### Finding a crystal with a chosen substitution energy among gold-doped crystals that contain silver

The task is to find a crystal among 8 gold-doped crystals that contain silver whose substitution energy is −0.274 eV. A deviation of 0.030 eV is allowed. We calculate one candidate after another with r2SCAN in VASP.

The table below lists the change in volume per atom of each candidate from earlier calculations.

```
candidate  crystal structure                      defect  change in volume (%)
InCu2Ag3               P-6m2  Au-doped, cell of 24 atoms                   0.0
Li2AgSn                F-43m  Au-doped, cell of 32 atoms                  −0.3
ZrAg                  P4/nmm  Au-doped, cell of 32 atoms                  −0.1
Ag                       fcc  Au-doped, cell of 27 atoms                   0.1
In2Ag                 I4/mcm  Au-doped, cell of 24 atoms                  −0.1
Zr2Ag                 I4/mmm  Au-doped, cell of 27 atoms                  −0.1
Mg2Cd3Ag3              P-6m2  Au-doped, cell of 24 atoms                  −1.1
ScAg               CsCl type  Au-doped, cell of 32 atoms                  −0.2
```

Among gold-doped crystals that contain silver, a larger change in volume per atom mostly goes with a higher substitution energy. This is known from earlier results. It guides the choice of candidates.

First comes Au-doped ZrAg. The calculated substitution energy is −1.010 eV. The last result is too low. We therefore try Au-doped Ag, whose change in volume per atom of 0.1 % is larger. This gives −0.250 eV. This is the crystal we were looking for. The search stops here.